# Finding the biaxial strain in the (100) plane at which ZrPtS4 (P2/m) reached the density we wanted

The question was at which biaxial strain in the (100) plane the density of ZrPtS4 (P2/m) would reach 5.946 g/cm³, within 0.020 g/cm³, and we answered it with PBE+D3(BJ) calculations in VASP. Only the settings -4.5, -3, -1.5 and 0 % are admissible for the calculations.

The first run, at 0 %, gave 5.829 g/cm³. Since stretching a crystal usually lowers its density, and our value was too low, we went to −1.5 % next. It came out at 5.935 g/cm³. That fell inside the tolerance, and we were done after two runs.